Target: volume per atom equal to 10.636 Å³ within 0.600 Å³, among 12 crystals of three elements. Method PET-OMat-S, code UPET, one candidate per run. Candidates with their known mean atomic mass:

```
candidate  structure  mean atomic mass (u)
Al3CoNi         P3m1                    40
Na4PdPt         R-3m                    66
TiSi3C4        P-4m2                    23
Hf4TiC5         Immm                    82
In2Cu9Sn       P-3m1                    77
Ge3SnSe4        C2/m                    82
KYO2            R-3m                    40
NbBiSe4         Cmmm                   103
NiPdSi2         P4mm                    55
GaIn3S4        I-42m                    68
TaNb5N6        P-6m2                    61
Pt4GeS5         R-3m                   101
```

Among crystals of three elements, a higher mean atomic mass has mostly gone with a larger volume per atom in earlier results, so the search uses that. Starting with GaIn3S4, the volume per atom comes out as 25.314 Å³. Too high, so next a crystal with a lower mean atomic mass: TiSi3C4 (23 u), which gives 11.194 Å³. This crystal meets the target within the tolerance. Total: two runs.